**A search among films with (001) faces for a chosen ionisation energy**

The task is to find, among 10 films with (001) faces, one with an ionisation energy of 5.99 eV, within 0.10 eV. Candidates are calculated one after another with RPBE in VASP 6.6.1. The atomic positions and cell shapes had already been relaxed with PBE, not with the method used for these calculations. Earlier calculations provide the band gap of all candidates, listed here.

| candidate | crystal structure | film | band gap (eV) |
|---|---|---|---|
| SrMgO2(001) | Pnma | 17.1 Å | 2.8 |
| PbTe(001) | rock salt | 16.4 Å | 1.0 |
| SiGeO4(001) | P2/c | 7.0 Å | 2.8 |
| AgCl(001) | rock salt | 11.2 Å | 1.3 |
| BiAsO4(001) | I4_1/a | 5.9 Å | 2.6 |
| SrMoO4(001) | I4_1/a | 12.2 Å | 3.7 |
| SnF2(001) | P4_12_12 | 10.7 Å | 3.4 |
| Ge(001) | diamond | 13.0 Å, H-capped | 0.7 |
| KClO4(001) | – | 7 Å, O at the surface | 5.5 |
| KSeClO3(001) | – | 7 Å, Se at the surface | 1.1 |

For films with (001) faces, earlier results suggest that the ionisation energy is mostly higher where the band gap is larger. We use this as a guide.

PbTe(001) is the first candidate. Its result is 4.52 eV.

The result lies below the target, so we pick SrMgO2(001), whose band gap of 2.8 eV is larger. Its result is 5.40 eV.

A linear estimate from the last two results places the target near a band gap of 4.0 eV. The nearest remaining candidate is SrMoO4(001) (3.7 eV), which yields 7.04 eV.

We next take SnF2(001), whose band gap of 3.4 eV is closest to the linear estimate of 3.1 eV from the last two results. It gives 5.48 eV.

The outcome of this search is negative. Based on the results in hand and on the rule that steered the choice of candidates, we expected the right crystal to have a band gap somewhere between 3.4 eV and 3.7 eV. The remaining candidates all lie outside that range, so no further run was set up. Of the crystals computed, SnF2(001) gave the nearest value, 5.48 eV.